**Finding a crystal with a given electron affinity among films that contain arsenic**

Of 13 films that contain arsenic, which reaches an electron affinity of 4.7 eV (tolerance 0.1 eV)? Each candidate is calculated in turn with PBE in GPAW. Band gap of each candidate, from earlier calculations:

| candidate | crystal structure | film | band gap (eV) |
|---|---|---|---|
| Al2B3As5(100) | C2 | 16.5 Å | 0.9 |
| InAs(110) | zinc blende | 6.5 Å | 0.5 |
| GaAs(110) | zinc blende | 22.4 Å | 0.6 |
| Al2InSb2As(11-20) | P3m1 | 6.6 Å | 0.3 |
| In3SbAsP(11-20) | P3m1 | 4.4 Å | 1.5 |
| CaGa2As2(11-20) | R-3m | 4.0 Å | 1.0 |
| Al2AsP(110) | – | 8 Å, As at the surface | 1.2 |
| CrCuAsBr(11-20) | R3m | 5.6 Å | 0.3 |
| Al3As2P(11-20) | P3m1 | 6.0 Å | 0.4 |
| Bi4AsTe4I(010) | C2/m | 8.7 Å | 0.4 |
| AlGa4As5(010) | Cm | 6.1 Å | 0.4 |
| Al3AsP2(100) | I-4m2 | 7.9 Å | 1.3 |
| Ga2InAs3(010) | Imm2 | 18.7 Å | 0.5 |

The choice of candidate relies on earlier results for films that contain arsenic, in which a larger band gap mostly came with a smaller electron affinity.

1. First run on In3SbAsP(11-20): 3.6 eV.
2. Being below the target, this result points to a crystal with a smaller band gap. GaAs(110), whose band gap is 0.6 eV, gives 4.3 eV.
3. A smaller band gap should raise the result. Candidate Al2InSb2As(11-20) (0.3 eV) gives 4.7 eV.

The target was 4.7 eV, and this crystal meets it. Search stopped after three runs.